## Volume per atom of AgF (rock salt) as a function of share of F replaced by Cl

This section determines the share of F replaced by Cl at which AgF (rock salt) has a volume per atom of 19.38 Å³, within 0.30 Å³, using PET-MAD-S 1.6 in UPET 0.3.1. At present, runs can be set up at 0, 33.3, 66.7 and 100 % only.

Starting at 0 %, the calculation yields 14.92 Å³. A value that is too low, from a first run at an extreme setting, leaves settings on one side only. Next in line was 33.3 %, which gave 17.28 Å³. A straight line through the last two runs reaches the target at about 63 %. The nearest available setting is 66.7 %, which gives 19.39 Å³. This lies within the tolerance, and the search ends here.

The table below gives every run in the order of execution.

<table>
<tr><th>share replaced (%)</th><th>volume per atom (Å³)</th></tr>
<tr><td>0</td><td>14.92</td></tr>
<tr><td>33.3</td><td>17.28</td></tr>
<tr><td>66.7</td><td>19.39</td></tr>
</table>